# Which of the films with (10-11) faces has the surface energy we want

Finding which of the 11 films with (10-11) faces has a surface energy of 0.80 J/m², within 0.04 J/m², meant calculating the candidates one after the other, which I did with PBE in VASP. The following table gives the mean nearest-neighbour distance of all the candidates, as found in earlier calculations.

| candidate | crystal structure | film | mean nearest-neighbour distance (Å) |
|---|---|---|---|
| In2O3(10-11) | R-3c | 9.2 Å | 2.09 |
| Sb(10-11) | R-3m | 10.8 Å | 2.97 |
| CaZn2As2(10-11) | P-3m1 | 6.4 Å | 2.55 |
| Ag2Au(10-11) | CdI2 type | 4.8 Å | 2.92 |
| MgAl2C2(10-11) | P-3m1 | 7.9 Å | 2.08 |
| AlAg(10-11) | R-3m | 5.1 Å | 2.68 |
| GeSb2Te4(10-11) | R-3m | 3.7 Å | 2.92 |
| Al2S3(10-11) | R-3c | 7.5 Å | 2.35 |
| Al4Co(10-11) | R-3m | 9.8 Å | 2.52 |
| NaIn2(10-11) | P6/mmm | 11.1 Å | 3.11 |
| Mg(10-11) | R-3m | 11.0 Å | 3.14 |

The choice was guided by earlier results for films with (10-11) faces, where those with a larger mean nearest-neighbour distance mostly have a lower surface energy.

For Al4Co(10-11), the first one I calculated, the result was 1.10 J/m². This was too high, which called for a larger mean nearest-neighbour distance. I chose AlAg(10-11) at 2.68 Å, and the result was 0.78 J/m². This is therefore the crystal the search was meant to find, reached after two runs.